# Finding the strain along [010] under uniaxial stress that gives WMoN2 (Pmm2) a chosen mean nearest-neighbour distance

At which strain along [010] under uniaxial stress does the mean nearest-neighbour distance of WMoN2 (Pmm2) reach 2.176 Å, within 0.001 Å? Calculations with r2SCAN+rVV10 in VASP 6.6.1 answer this. Calculations are available only at the following settings: -0.75, 0, +0.75 and +1.5 %.

A first run at 0 % yields 2.168 Å. The value so far is too low. Since stretching a crystal usually moves its atoms apart, the next setting should lie on the side this indicates, so we try +0.75 %. It gives 2.172 Å.

From a straight line through the two most recent results, the target lies at about +1.50 %. So the next run is at +1.5 %, the nearest available setting. It gives 2.176 Å. With this, the target of 2.176 Å is met within the tolerance, and the search is complete.